# Reaching a target lattice parameter c in Si2Ge3C (Imm2) by adjusting the pressure

The question is at which pressure the lattice parameter c of Si2Ge3C (Imm2) reaches 15.5247 Å, within 0.0300 Å. Calculations with PBEsol in VASP are used to answer it. Calculations are available only at 0, 5, 10 and 15 GPa.

The initial run is made at 0 GPa and gives 15.7683 Å. The value so far is too high. It is known that pressure usually shortens the lattice parameters. The next run therefore uses 5 GPa, which gives 15.5404 Å. This result is within the tolerance. No further run is needed.